Finding the biaxial strain in the (0001) plane that gives InN (wurtzite) a chosen maximum zone-centre phonon frequency without LO shift

What biaxial strain in the (0001) plane gives InN (wurtzite) a maximum zone-centre phonon frequency without LO shift of 530.5 cm⁻¹, within 1.0 cm⁻¹? MACE-MPA-0 calculations in MACE provide the answer. Calculations are available only at 0, +1, +2 and +3 %.

At 0 %, the first run gives 550.2 cm⁻¹. At the first setting, which lies at one end of those available, the value is too high. It follows that the next candidate is +1 %. This run gives 539.9 cm⁻¹. By a straight line through the last two points the target lies at about +1.9 %. The run at +2 %, nearest to it, gives 530.3 cm⁻¹. This is within the tolerance, so the search ends after three runs.

The complete set of runs, in chronological order, is given in the table.

```json
[
  {"strain (%)": 0, "max. phonon at Γ, no LO shift (cm⁻¹)": 550.2},
  {"strain (%)": 1, "max. phonon at Γ, no LO shift (cm⁻¹)": 539.9},
  {"strain (%)": 2, "max. phonon at Γ, no LO shift (cm⁻¹)": 530.3}
]
```